Let's find which strain along [110] under uniaxial stress brings the volume per atom of AlGa4Co5 (P4/mmm) to 11.469 Å³, within 0.008 Å³. The calculations use PBEsol in the unnamed code. Runs exist for -1.5, -0.75, 0, +0.75 and +1.5 %. Those are the only settings we can pick from.

We start at 0 % and get 11.409 Å³. The value so far is too low. We know that stretching a crystal usually gives it more volume, so the next setting should lie on the side that corrects this. That points to +0.75 %, which gives 11.445 Å³. A linear estimate from the last two points puts the target near +1.25 %. So we go to +1.5 %, the closest available setting, and get 11.485 Å³. The search stops with no setting found. The two neighbours +0.75 % and +1.5 % bracket the target, 11.469 Å³, but both results are outside the tolerance. We report +1.5 % as the closest, at 11.485 Å³, and note that a straight line between the two results reaches the target at about +1.20 %.